Finding a given ionisation energy among films that contain cadmium

An ionisation energy of 4.405 eV, within 0.060 eV, is sought among 15 films that contain cadmium. The ionisation energy of each candidate is obtained separately from an LDA calculation in SIESTA 5.4.2. The geometries are taken from an earlier relaxation carried out with r2SCAN.

Earlier calculations give the band gap of each candidate, as listed in the table below.

```
candidate             crystal structure    film  band gap (eV)
ZnCd4Te4Se(11-20)                   R3m   6.7 Å            1.5
MgCd4Te4S(010)                       Cm   9.1 Å            1.7
MgZn2Cd2Te5(11-20)                  R3m   8.9 Å            1.8
ZnCdSeS(010)                     Pmc2_1   7.0 Å            1.9
MgZn2Cd3O6(10-10)                  P31m  15.2 Å            0.7
ZnCdTe2(11-20)                     P3m1  13.3 Å            1.5
CdHg2Te3(11-20)                    P3m1   9.2 Å            1.0
Cd5Se2S3(100)                     I-4m2   4.2 Å            2.1
Cd5HgS6(010)                         Cm  12.6 Å            1.3
MgZnCd3Te5(11-20)                   R3m   9.0 Å            1.7
Zn2CdHg3Se3S3(10-10)               P31m   6.2 Å            1.9
CdHgSeS(11-20)                     P3m1   4.2 Å            2.0
BaCd2As2(10-11)                   P-3m1  13.9 Å            0.4
Mg2Zn2CdTe5(010)                   Imm2   6.7 Å            1.9
CdSb(010)                          Pbca   8.3 Å            0.6
```

Among films that contain cadmium, a larger band gap has generally gone together with a higher ionisation energy in earlier results, which helps to decide which candidate to try.

The first candidate is MgCd4Te4S(010), with a calculated ionisation energy of 5.717 eV. The value is too high, which points to a smaller band gap. The next choice, BaCd2As2(10-11) at 0.4 eV, yields 4.424 eV. This meets the target of 4.405 eV within the tolerance, so this crystal is the match, after two runs.